We search 12 crystals of space group R-3m that contain germanium for a Fermi velocity of 3.70 ×10⁵ m/s, allowing a deviation of 0.10 ×10⁵ m/s. The calculations, one candidate at a time, use PBEsol in VASP. Earlier calculations already give the volume per atom for each candidate, as listed in the following table.

```
candidate  volume per atom (Å³)
NiGe                     12.800
CoGe                     12.280
Ta2GeC                   14.201
Sc2GeS                   18.685
PdGeO2                   12.034
Sc2GeSe                  20.099
W2GeC                    13.306
Sc2GeTe                  22.470
VGeN2                     9.806
TiTaGe2                  17.154
TiNbGe2                  17.160
PtGeO2                   12.187
```

The choice of candidates is guided by earlier results for crystals of space group R-3m that contain germanium, in which a larger volume per atom mostly comes with a higher Fermi velocity.

The calculation for PdGeO2, our first candidate, yields 2.49 ×10⁵ m/s. That falls short of the target, so we move to TiNbGe2, which has a larger volume per atom of 17.160 Å³. The calculation gives 3.46 ×10⁵ m/s. From the last two results, a linear estimate gives a volume per atom of roughly 18.428 Å³. Among the candidates left, Sc2GeS is nearest with 18.685 Å³. The result is 4.28 ×10⁵ m/s. The results collected so far, read together with the rule behind the search, place the volume per atom of the wanted crystal between 17.160 Å³ and 18.685 Å³. Since no candidate that remains untried has a volume per atom in that interval, the search stops here. The nearest value came from TiNbGe2, which gave 3.46 ×10⁵ m/s.